## A prescribed volume per atom for Ge2SnO6 (C2) and the biaxial strain in the (001) plane required to reach it

The aim is to find the biaxial strain in the (001) plane that brings the volume per atom of Ge2SnO6 (C2) to 15.083 Å³, within 0.060 Å³. This is done by a sequence of calculations with PET-OMat-S in UPET. The settings open to calculation are restricted to -2.4, -1.2, 0, +1.2 and +2.4 %.

A first calculation is made at 0 %, giving 15.630 Å³. Because the current result is too high and stretching a crystal usually gives it more volume, the search proceeds to −2.4 %. The value found there is 15.078 Å³. With this result the target of 15.083 Å³ is reached within the tolerance, and the search is ended. Interpolation between the runs places the exact value of 15.083 Å³ at about −2.38 %.